**Strain along [1-100] under uniaxial stress and the mean nearest-neighbour distance of Ga3InSe2S2 (P3m1)**

For Ga3InSe2S2 (P3m1), the strain along [1-100] under uniaxial stress is varied until the mean nearest-neighbour distance reaches 2.4200 Å, within 0.0010 Å. Each value comes from r2SCAN+D4 in the unnamed code. Only the settings -3, -1.5, 0, +1.5 and +3 % are available for runs.

The search begins at 0 %, with a result of 2.4409 Å. The value so far is too high. Since stretching a crystal usually moves its atoms apart, the next setting is -1.5 %, which gives 2.4302 Å. A straight line through the last two runs reaches the target at about -2.9 %. The nearest available setting is -3 %, which gives 2.4196 Å. That is close enough to the target of 2.4200 Å, and no further runs are needed.